The pressure at which the volume per atom of TiO2 (C2/m) reaches 11.90 Å³, within 0.02 Å³, is sought by calculations with PBE in the unnamed plane-wave code. Calculations are available for 0, 2, 4 and 6 GPa only.

Starting at 0 GPa, a value of 12.16 Å³ is obtained. The result is too high, and pressure lowers the volume per atom. The next setting is therefore 2 GPa, for which 12.03 Å³ is obtained. A linear estimate from the last two runs places the target at about 4.0 GPa, so the nearest available setting, 4 GPa, is used. It gives 11.91 Å³. At 4 GPa, a value of 11.91 Å³ is found, which meets the target. The search required three runs.